The question was which of 10 crystals that contain antimony had an effective hole mass of 0.145 mₑ, within 0.010 mₑ. We calculated the effective hole mass one candidate at a time, with PBEsol in GPAW. The band gap of every candidate was already known from earlier calculations. Here they are.

| candidate | band gap (eV) |
|---|---|
| B2SbP (P-4m2) | 0.51 |
| KBeSb (P6_3/mmc) | 0.73 |
| Al2SbAs (Pmm2) | 0.53 |
| Pb2SbAs3O12 (P312) | 1.94 |
| Co2SbAsS2 (P2_1) | 0.50 |
| Al4Ga4SbAs7 (Pm) | 0.40 |
| Al3GaSbAs3 (Ima2) | 0.51 |
| Al2SbAs (C222) | 1.05 |
| Li9BiSb2 (Immm) | 0.59 |
| Al2SbAs (Ima2) | 0.46 |

We relied on a trend seen in crystals that contain antimony. Where the band gap was larger, the effective hole mass was mostly larger too. The next candidate was picked on that basis.

The search began with B2SbP, which gave 0.239 mₑ. Above the target. A crystal with a smaller band gap was needed. We took Al4Ga4SbAs7 (0.40 eV), which gave 0.140 mₑ. This was the one. It met the target of 0.145 mₑ, and the search ended after two runs.